Finding the biaxial strain in the (0001) plane that gives YCuO2 (P6_3/mmc) a wanted in-plane stress

We look for the biaxial strain in the (0001) plane that brings the in-plane stress of YCuO2 (P6_3/mmc) to 1.69 GPa, allowing a deviation of 0.20 GPa. The runs are BLYP calculations carried out in Quantum ESPRESSO 7.5. Here the available settings are -1, -0.5, +0.5 and +1 %, and results exist for no others.

At +0.5 %, the first run gives a value of 0.89 GPa. The result up to now is too low. It is known that more stretching needs more tensile stress, so the setting should be changed in that sense, and we therefore try +1 %, obtaining 1.75 GPa. This meets the target of 1.69 GPa within the tolerance, which ends the search.